This search seeks the pressure at which the density of SrCaSn2O6 (Fm-3m) equals 5.974 g/cm³ within 0.010 g/cm³, computed with rigid-ion Morse in LAMMPS. The accessible settings are restricted to 0, 2.5, 5 and 7.5 GPa.

The first run, at 0 GPa, gives 5.797 g/cm³. The result so far is too low. Given that pressure raises the density, 5 GPa is run next and yields 5.972 g/cm³. The result lies within tolerance, so the search stops after two runs.